Calculations with r2SCAN in VASP 6.6.1 are used to find the pressure that brings the mean nearest-neighbour distance of TiMo4 (R-3m) to 2.652 Å, within 0.001 Å. Calculations can be done at 0, 2, 4 and 6 GPa and at no other setting.

The first value, obtained at 0 GPa, is 2.669 Å. It is known that pressure usually brings the atoms closer together. With the current value too high, the search continues at 4 GPa, which yields 2.657 Å.

By a linear estimate from the last two runs, the target lies at about 5.7 GPa. The next run is at 6 GPa, the nearest available setting, and gives 2.651 Å. This agrees with 2.652 Å to within the tolerance, and the search is complete.